Among 14 crystals of two elements, one with a cohesive energy of 4.931 eV/atom (tolerance 0.100 eV/atom) is sought. Each candidate is calculated in turn with r2SCAN in VASP. All structures had been relaxed with r2SCAN+rVV10 first. Known mean atomic mass of each candidate:

```
candidate         mean atomic mass (u)
CO2 (rutile)                     14.67
PbS (Cmcm)                      119.63
BN (zinc blende)                 12.41
PbS (P4/nmm)                    119.63
MoSe2 (R3m)                      84.63
MgS (Cmcm)                       28.18
BN (P6_3/mmc)                    12.41
BN (Fmm2)                        12.41
SrO (P4/nmm)                     51.81
ZnS (Cmcm)                       48.72
MgC2 (rutile)                    16.11
CO2 (P4_2/mnm)                   14.67
CS2 (rutile)                     25.38
BN (wurtzite)                    12.41
```

In earlier results for crystals of two elements, mean atomic masses and cohesive energies mostly move in opposite directions, a higher mean atomic mass going with a lower cohesive energy. This guides the choice.

First: MoSe2, giving 4.305 eV/atom.

Too low. Next is SrO, whose mean atomic mass is lower (51.81 u). Result: 4.996 eV/atom.

This crystal is therefore the answer, found after two runs.